The pressure at which CdHgAsCl (P3m1) reaches the target Fermi velocity

For CdHgAsCl (P3m1), the Fermi velocity is to be brought to 3.051 ×10⁵ m/s, within 0.020 ×10⁵ m/s, by varying the pressure. Calculations with PBE in GPAW 26.7.0 supply the values. Results can be obtained at 0, 0.5, 1 and 1.5 GPa, but not at intermediate settings.

The first run, at 0 GPa, gives 2.969 ×10⁵ m/s. A value too low at the extreme setting leaves settings on one side only. Of these, 0.5 GPa comes next. Its result is 3.063 ×10⁵ m/s.

With 3.063 ×10⁵ m/s at 0.5 GPa, the requirement is satisfied. In total, two runs were made. Interpolation between the runs gives about 0.436 GPa for a value of exactly 3.051 ×10⁵ m/s.